Find one of 11 crystals that contain selenium whose density is 5.619 g/cm³, within 0.300 g/cm³. You compute the candidates one after another using PBE in VASP. You start from the known mean atomic masses of the candidates, listed below.

| candidate | mean atomic mass (u) |
|---|---|
| SbSe2 (I4/mmm) | 93 |
| PdPtSe2 (P4/mmm) | 115 |
| YSe3 (I4/mmm) | 81 |
| Pb4TeSe3 (P4/mmm) | 149 |
| Mg2SeS4 (R-3m) | 37 |
| HgSe (NiAs type) | 140 |
| W3Se2 (P-3m1) | 142 |
| TiMoSe4 (Cmmm) | 77 |
| MgCd3Se3 (P-6m2) | 85 |
| SnSe2 (I4_1/amd) | 92 |
| ScSbSe3 (P4/mmm) | 81 |

Past results for crystals that contain selenium guide the search. In these crystals a higher mean atomic mass mostly means a higher density. The first candidate is Mg2SeS4, and its density comes out as 2.466 g/cm³. Since the value falls short of the target, TiMoSe4 comes next, with a higher mean atomic mass of 77 u. It gives 5.662 g/cm³. That matches the target of 5.619 g/cm³, and the search ends after two runs.